The target is a work function of 4.309 eV for Ta2NbN3 (Amm2), with a tolerance of 0.010 eV. The setting varied is the thickness of a film with (010) faces. Each run uses PBEsol in Quantum ESPRESSO. Runs were possible only at the settings 4.4, 5.9, 7.3 and 8.8 Å.

We begin at 7.3 Å. The result is 4.352 eV.

The value is too high. A single run cannot show the trend, so we also run at 5.9 Å. That gives 4.303 eV. The result falls within the tolerance. In total, the search took two runs.